### Crystals that contain gallium screened for band gap

The task is to find, among 9 crystals that contain gallium, one with a band gap of 3.21 eV, within 0.10 eV. Candidates are calculated one by one with r2SCAN in the unnamed code.

Already known for all candidates is the mean atomic mass, listed here:

| candidate | structure | mean atomic mass (u) |
|---|---|---|
| GaS | rock salt | 50.9 |
| YAl4GaN6 | C2 | 29.2 |
| GaInCdO4 | R3m | 51.6 |
| Ga2SbAs | P-4m2 | 84.0 |
| Zn2GaIn3O8 | R-3m | 48.1 |
| Ga6Si2B | P-62m | 53.9 |
| AlGa2In3As3P3 | P31c | 69.0 |
| Ga6Sb3As2P | P31m | 80.4 |
| BaGa2O4 | P6_322 | 48.7 |

Among crystals that contain gallium, those with a higher mean atomic mass mostly have a smaller band gap. We use this trend to choose the next candidate.

The first candidate is GaS. Its band gap comes out at 0.00 eV.

The value falls short. A lower mean atomic mass should help, so YAl4GaN6 (29.2 u) is next. It gives 3.73 eV.

The result is above the target, so we pick a crystal with a higher mean atomic mass. This is Zn2GaIn3O8, with 48.1 u. It yields 2.06 eV.

The range from 29.2 u to 48.1 u is where the wanted mean atomic mass should lie. That range follows from the results so far and the rule that guided the search. It contains no untried candidate. The closest result was 3.73 eV, for YAl4GaN6. The search ends here without a match.